### Finding the pressure that gives NiSi (Pnma) the mean nearest-neighbour distance we want

We now use VASP and PBEsol to find out at what pressure the mean nearest-neighbour distance of NiSi (Pnma) comes to 2.2613 Å, allowing a tolerance of 0.0010 Å. Only the following settings are available for the runs: 0, 2.5, 5 and 10 GPa.

A first run at 10 GPa returns 2.2403 Å. At the moment the value is too low. It helps to recall that pressure usually brings the atoms closer together. Following this, we choose 5 GPa, and the result is 2.2516 Å. A linear estimate from the last two runs points to about 0.7 GPa. The nearest setting we can use is 0 GPa, and it gives 2.2649 Å. If we draw a straight line through the last two results, it meets the target at roughly 1.4 GPa. We therefore run at 2.5 GPa, the closest available setting, and get 2.2579 Å. So no available setting is close enough. The target of 2.2613 Å lies between the results of the neighbouring settings 0 GPa and 2.5 GPa, both outside the tolerance. We report 2.5 GPa as the closest, with 2.2579 Å, and note that a straight line between the two results reaches the target at about 1.3 GPa.